The task is to determine the strain along [1-100] under uniaxial stress at which the volume per atom of Na6S5O (P3) reaches 21.865 Å³, within 0.010 Å³. This is addressed by calculations with WC in SIESTA. Calculations are available only at the following settings: -1, 0, +1 and +2 %.

The first run, at 0 %, gives 21.747 Å³. The value so far is too low. Since stretching a crystal usually gives it more volume, the next run uses +2 %, which gives 21.954 Å³.

A linear estimate from the last two runs places the target near +1.1 %. The run is therefore made at +1 %, the closest available setting, and gives 21.859 Å³. This meets the tolerance, and the search is complete after three runs.